Using PBE in GPAW, the maximum zone-centre phonon frequency without LO shift is calculated candidate by candidate until one of the 12 crystals of space group P4/mmm comes within 8.0 cm⁻¹ of 126.4 cm⁻¹.

For each candidate, the mean nearest-neighbour distance is already known from earlier calculations:

```
candidate  mean nearest-neighbour distance (Å)
CaTiSeO2                                  2.26
ZnPt                                      2.69
Al2CuIr                                   2.60
ZrPbSeO2                                  2.39
Al2NiCu                                   2.53
LaYAl2O6                                  2.03
TiRu2Mo                                   2.65
SrMgBr4                                   3.06
Al5Ni                                     2.67
Co2RhRu                                   2.58
In3Cu                                     2.95
PdIr                                      2.74
```

For crystals of space group P4/mmm, earlier results suggest that the maximum zone-centre phonon frequency without LO shift is mostly lower where the mean nearest-neighbour distance is larger. Candidates are chosen with this in mind.

1. A first calculation for ZrPbSeO2 yields a maximum zone-centre phonon frequency without LO shift of 368.1 cm⁻¹.
2. With the result too high, ZnPt follows, having a larger mean nearest-neighbour distance of 2.69 Å. It gives 191.8 cm⁻¹.
3. Following a straight line through the previous two results, a mean nearest-neighbour distance of about 2.80 Å should hit the target. The candidate nearest to that is PdIr (2.74 Å), giving 200.3 cm⁻¹.
4. Contrary to the rule of thumb, PdIr took the value further from the target. Clearly mean nearest-neighbour distance does not decide everything, and the search continues. Since the value is above the target, a candidate with a larger mean nearest-neighbour distance is chosen: In3Cu, at 2.95 Å. Its result is 122.3 cm⁻¹.

This is the crystal that was looked for, so the search ends here.